The biaxial strain in the (001) plane is varied until the calculated in-plane stress of LiI (rock salt) comes within 0.07 GPa of -0.38 GPa. All runs use PBEsol in Quantum ESPRESSO. The admissible settings for a run are limited to -1.5, -0.75, +0.75 and +1.5 %.

Starting at +0.75 %, the calculation gives 0.34 GPa. At this stage the result was too high. It is known that more stretching needs more tensile stress. Accordingly, the search moved to -1.5 %, where the calculated value was -0.80 GPa. A straight line through the last two runs reaches the target at about -0.67 %. The nearest available setting, -0.75 %, gives -0.38 GPa. With -0.38 GPa at -0.75 %, the target is met after three runs.